Screening crystals that contain oxygen by mean nearest-neighbour distance

Which of 14 crystals that contain oxygen has a mean nearest-neighbour distance of 1.63 Å, within 0.02 Å? I calculated the mean nearest-neighbour distance for one candidate at a time, using LDA in the unnamed plane-wave code. The table gives the known mean atomic mass of each candidate.

\begin{tabular}{lrr}
\hline
candidate & structure & mean atomic mass (u) \\
\hline
Sr2HfSnO6 & I4/m & 56.84 \\
YScO3 & R-3 & 36.37 \\
GaAgO2 & P3m1 & 52.40 \\
SiO2 & P6\_222 & 20.03 \\
SrCaTi4Pb2O12 & I4/mmm & 46.28 \\
ScAlIn2O6 & Cm & 39.76 \\
Be5CdO6 & Cm & 21.12 \\
LuTi2BiO6 & P4/mmm & 57.57 \\
Si2N2O & Cmc2\_1 & 20.04 \\
MnZn6O8 & Fm-3m & 38.35 \\
EuTi2PbO6 & I-42m & 55.09 \\
Cu2O & Pn-3m & 47.70 \\
MoTeO6 & P4/mbm & 39.94 \\
TaNbVWO8 & Pm & 53.05 \\
\hline
\end{tabular}

In earlier results for crystals that contain oxygen, the mean nearest-neighbour distance was mostly larger where the mean atomic mass was higher. I took this as the guide for the search.

I started with MnZn6O8. Its mean nearest-neighbour distance comes out as 2.00 Å.

The result is above the target, so I took SiO2, with a lower mean atomic mass of 20.03 u. It gives 1.60 Å.

The linear estimate from the last two results is a mean atomic mass of about 21.40 u. The closest remaining candidate is Be5CdO6, at 21.12 u, giving 1.64 Å.

This is the crystal I was looking for, so the search ends here.